Among 12 crystals that contain sulfur, which one reaches a mean nearest-neighbour distance of 2.5729 Å, within 0.0100 Å? Calculations with r2SCAN+D3(BJ) in the unnamed plane-wave code go through them one at a time. The mean atomic mass of each candidate is already known and is listed below.

| candidate | structure | mean atomic mass (u) |
|---|---|---|
| Hf3SeS5 | Cm | 86 |
| HfSiS4 | I4_1/amd | 56 |
| SnS2 | Ibam | 61 |
| ZrHf2S6 | P-3m1 | 71 |
| ZnGa2S4 | R-3m | 48 |
| ZnS | P6_222 | 49 |
| Hg3Bi2S2Cl8 | C2/m | 91 |
| GaS | C2/m | 51 |
| TaTeS | R3m | 114 |
| W2Se3S | P3m1 | 106 |
| GaInSeS2 | Cmc2_1 | 66 |
| MgS | P6_3mc | 28 |

Earlier results for crystals that contain sulfur show that those with a higher mean atomic mass mostly have a larger mean nearest-neighbour distance, which helps guide the choice. We start with GaInSeS2. Its mean nearest-neighbour distance comes out at 2.3523 Å. That is too low, so a crystal with a higher mean atomic mass is next: TaTeS, whose mean atomic mass is 114 u. It gives 2.5762 Å. That matches 2.5729 Å closely enough, so this crystal is the one.